**Steering the volume per atom of MgCd3S4 (R3m) with the strain along [0001] under uniaxial stress**

Which strain along [0001] under uniaxial stress puts the volume per atom of MgCd3S4 (R3m) at 25.67 Å³, allowing 0.01 Å³ either way? Runs with MACE-MPA-0 in MACE provide the answer. Runs were possible at a fixed set of values, namely 0, +0.8, +1.6 and +2.4 %.

A first run at +2.4 % returns 25.76 Å³. The result is too high. Basic physics says that stretching a crystal usually gives it more volume. This makes +0.8 % the sensible next setting. It returns 25.58 Å³.

The last two runs define a straight line. It hits the target at roughly +1.60 %. At +1.6 %, the nearest setting, the value is 25.67 Å³. That does it. The run at +1.6 % gives 25.67 Å³, and the target is reached after three runs.